To find which of 17 crystals of three elements reaches a mean nearest-neighbour distance of 3.096 Å, to within 0.040 Å, the candidates go through vdW-DF-C09 calculations in SIESTA 5.4.2 one at a time.

The mean atomic masses of all candidates are known from the start:

| candidate | structure | mean atomic mass (u) |
|---|---|---|
| TiWO5 | Amm2 | 44.53 |
| MgCd2Cl6 | P-31m | 51.31 |
| LiBiS2 | P4/mmm | 70.01 |
| CdZnS2 | P3m1 | 60.48 |
| BaTiO3 | Amm2 | 46.64 |
| InCuTe2 | I-42d | 108.39 |
| NaScO2 | R-3m | 24.99 |
| NiCu4Ag2 | I4mm | 75.52 |
| Li2SnTe3 | Imm2 | 85.90 |
| SiSn2Pb | Cm | 118.18 |
| Cd3Sn5S8 | Fmm2 | 74.20 |
| AlInTe2 | P-6m2 | 99.25 |
| Pt2SeS3 | P3m1 | 94.22 |
| Zn5CdO6 | P3m1 | 44.61 |
| LiLa2Ag3 | R-3m | 101.39 |
| Zr3Ti3Hg2 | R32 | 102.31 |
| BiSbTe4 | C2/m | 140.19 |

Among crystals of three elements, a higher mean atomic mass has mostly gone with a larger mean nearest-neighbour distance in earlier results, and the search uses this to pick candidates.

1. First up is Zn5CdO6, which gives 1.984 Å.
2. The result lies below the target. We move to a crystal with a higher mean atomic mass, BiSbTe4 (140.19 u), and get 3.110 Å.

This crystal meets the target, and the search stops here.